**CuSiSb2 (P4/mmm): density controlled by pressure**

A series of PET-OMAD-S calculations with UPET 0.3.1 was used to identify the pressure at which the density of CuSiSb2 (P4/mmm) comes to 7.33 g/cm³, within 0.02 g/cm³. Calculations are available only at the following settings: 0, 2, 4 and 6 GPa.

An initial calculation at 0 GPa yields 7.15 g/cm³. It is known that pressure raises the density. As the value so far was too low, the search moved to 4 GPa, where the result was 7.47 g/cm³. From a linear estimate based on the last two runs, the target should be reached near 2.3 GPa. The run at 2 GPa, the nearest available setting, gives 7.32 g/cm³. The tolerance is thus satisfied, and the search terminates after three runs.